Which biaxial strain in the (100) plane gives Al3Ga2Sb5 (Imm2) the wanted volume per atom

Question: which biaxial strain in the (100) plane brings the volume per atom of Al3Ga2Sb5 (Imm2) to 27.89 Å³, within 0.04 Å³? Method: PET-OMAD-S+D3(BJ) in UPET. Calculations can be run at -2.25, -1.5, -0.75 and 0 % and at no other settings.

The first calculation is done at -0.75 %. It gives 27.64 Å³.

The value so far is too low. It is known that stretching a crystal usually gives it more volume. The next setting is therefore 0 %. It gives 27.92 Å³.

This lies close enough to the target of 27.89 Å³. The search stops after two runs.